**Finding a crystal with a set band gap among crystals that contain scandium**

We searched 15 crystals that contain scandium for one with a band gap of 4.2 eV (within 0.2 eV). Candidates were calculated one after another with PBEsol in Quantum ESPRESSO 7.5. The formation energy of each candidate was already known from earlier calculations and is listed below.

| candidate | formation energy (eV/atom) |
|---|---|
| La2ScInO6 (P4/mmm) | -2.866 |
| RbMg4ScAs4 (P2/m) | -0.670 |
| YSc3B4O12 (R32) | -3.119 |
| SrCaScIrO6 (F-43m) | -2.440 |
| ScAl2BiO6 (P-3m1) | -2.640 |
| Sc2TaNbO8 (Immm) | -3.178 |
| ScNbSn4 (I422) | -0.223 |
| Sc3InSi4O14 (C2) | -3.035 |
| ScAl2GaN4 (I-4) | -1.266 |
| ScAlTl2F8 (I4/mmm) | -3.137 |
| ScAlP2 (P3m1) | -0.690 |
| ScNbGa2Sb2 (Amm2) | -0.369 |
| YSc5N6 (Pmmm) | -2.030 |
| Sc3In4BN8 (P3m1) | -0.597 |
| Sc3InN4 (P-6m2) | -1.436 |

Earlier results had shown that, for crystals that contain scandium, the formation energy and band gap mostly move in opposite directions, a higher formation energy going with a smaller band gap. This informed the choice. First calculated was ScAl2GaN4, with a band gap of 3.1 eV. Since the result was too low, we chose YSc5N6, with a lower formation energy (-2.030 eV/atom). Its result was 0.0 eV. For YSc5N6, the value moved away from the target, which showed that the formation energy was not the only factor. We carried on with the search. Since the result was too low, we chose ScAlTl2F8, with a lower formation energy (-3.137 eV/atom). Its result was 4.3 eV. This crystal met 4.2 eV, which ended the search after three runs.